Target lattice parameter c of InN (wurtzite): determination of the share of In replaced by Al

Target: a lattice parameter c of 5.3312 Å for InN (wurtzite), within 0.0400 Å, set by share of In replaced by Al. Runs use PBE in VASP 6.6.1. Runs can be performed at 0, 37.5, 62.5, 87.5 and 100 % and at no other setting.

The first run, at 100 %, gives 5.0164 Å. The first run sat at one end of the settings and fell short of the target. Only one side is left to search, so 87.5 % comes next, with 5.1211 Å.

By a straight line through the last two results, the target lies at about 62 %. Run at the nearest setting, 62.5 %: 5.3193 Å. The result is within the tolerance, so the search stops here, after three runs.

The runs are given below in the sequence in which they were performed.

\begin{tabular}{lr}
\hline
share replaced (\%) & c (Å) \\
\hline
100 & 5.0164 \\
87.5 & 5.1211 \\
62.5 & 5.3193 \\
\hline
\end{tabular}